Searching among crystals that contain nickel for a particular quasiparticle mass enhancement

Which of 12 crystals that contain nickel has a quasiparticle mass enhancement of 2.49, within 0.02? I calculated the quasiparticle mass enhancement with PBEsol+DMFT in w2dynamics 1.1.5 on the bands of Quantum ESPRESSO 7.5, one candidate at a time. The structures themselves come from an earlier relaxation with r2SCAN. The calculations assume a paramagnet at 600 K. Before choosing, it helps to look at the maximum instantaneous d-shell moment of the candidates, which earlier calculations have already supplied. The table below gathers them.

| candidate | max. instantaneous moment of a d shell (μB) |
|---|---|
| NiAuSnSb (P3m1) | 1.0 |
| BaNi2As2 (I4/mmm) | 1.0 |
| InNiAu2 (P4/mmm) | 1.0 |
| Co2Ni4Pt3 (C2/m) | 1.8 |
| NiAuSn2 (P-3m1) | 1.0 |
| NiPt (P4/mmm) | 1.1 |
| InNi2Cu (I4/mmm) | 1.0 |
| Ni2Ir7 (P-31m) | 1.1 |
| Al4Ni3Ag (Cmmm) | 0.9 |
| NiIrSi4 (P4/mmm) | 1.0 |
| Al3CoNiRu (P3m1) | 1.3 |
| NiSiGe (half-Heusler) | 1.0 |

Earlier results offer a useful hint for crystals that contain nickel. Those with a larger maximum instantaneous d-shell moment mostly also have a larger quasiparticle mass enhancement, so I chose with that in mind. The first candidate is NiIrSi4, and its quasiparticle mass enhancement comes out as 1.02. The result is below the target, so I picked Co2Ni4Pt3, whose maximum instantaneous d-shell moment is larger at 1.8 μB. It gives 2.48. So this is the crystal the search was meant to find.